Our goal is an effective hole mass of 2.09 mₑ, within 0.07 mₑ, and the candidates are 9 crystals of two elements. Each is calculated separately with PBEsol using GPAW 26.7.0. The structures used here were not relaxed with the same method but had been relaxed beforehand with r2SCAN.

Before the search begins, it helps to recall the minimum direct gap of each candidate, which earlier calculations have already provided. These values are given in the following table.

```
candidate    structure  minimum direct gap (eV)
GeTe               R3m                     0.76
Si5Ge7              R3                     0.39
CuI        zinc blende                     0.76
ZnS             P6_3mc                     2.04
Ge7C5               R3                     0.71
Sn3P4            P-43m                     0.94
CaCl2           rutile                     5.22
Si3P4            P-43m                     0.51
PbCl2             Pnma                     3.81
```

Earlier results for crystals of two elements show that those with a larger minimum direct gap mostly have a larger effective hole mass as well. This trend guides the choice of which candidate to try next.

We start with Si3P4, for which the calculation gives 0.30 mₑ. That result is too low, so a crystal with a larger minimum direct gap comes next: PbCl2, whose minimum direct gap is 3.81 eV. It gives 1.98 mₑ. Being below the target, the result points toward a larger minimum direct gap, so we calculate CaCl2 (5.22 eV) and find 2.11 mₑ. Because this result meets the target of 2.09 mₑ within the tolerance, this crystal is the one the search was after.